Adjusting pressure to reach a target density in SiGeO4 (Fmmm)

This search looks for the pressure that brings the density of SiGeO4 (Fmmm) to 2.52 g/cm³ within 0.02 g/cm³. All runs use r2SCAN in VASP 6.6.1. Runs are possible only at the following settings: 0, 4, 8, 12 and 16 GPa.

A first run at 0 GPa comes out at 2.36 g/cm³.

Our value at this stage is too low, and pressure raises the density. The next setting is therefore 4 GPa, with a result of 2.44 g/cm³.

From the last two runs, a straight line puts the target at about 8.0 GPa. Closest to that is 8 GPa, with a result of 2.51 g/cm³.

With this result inside the tolerance, no further runs are needed.